This entry records a search for the biaxial strain in the (001) plane at which AlAs (zinc blende) attains a band gap of 1.15 eV to within 0.01 eV, using PBEsol in ABINIT 10.8.3. Calculations for this entry are available only at -2.25, -1.5, -0.75 and 0 %.

A first calculation at 0 % returns 1.34 eV. Too high at the extreme setting, so the next run moves inward. At -0.75 % the result is 1.28 eV.

Taking a straight line through the previous two runs, the target falls at about -2.38 %, and the closest setting that can be used, -2.25 %, produces 1.15 eV. The value is close enough to the target of 1.15 eV, which ends the search after three runs.